At which pressure does the isotopically pure lattice thermal conductivity at 300 K of LiSiBO4 (I-4) come to 37.48 W/(m K), within 0.40 W/(m K)? We answer this with PBEsol calculations in VASP 6.6.1. Calculations are available only at 0, 5, 10 and 15 GPa.

A first run at 0 GPa returns 25.44 W/(m K). Starting from an extreme setting, the first run fell short of the target. With one side of the range excluded, 5 GPa was chosen next and gave 32.76 W/(m K). From the last two runs, a linear estimate puts the target at about 8.2 GPa. The closest available setting is 10 GPa, which gives 36.36 W/(m K). The change went the right way but fell short. Continuing to 15 GPa gives 37.34 W/(m K). This value falls within the tolerance, and no further runs are needed.

For reference, the table gives all runs in the sequence in which they were performed.

| pressure (GPa) | lattice thermal conductivity at 300 K, single isotopes (W/(m K)) |
|---|---|
| 0 | 25.44 |
| 5 | 32.76 |
| 10 | 36.36 |
| 15 | 37.34 |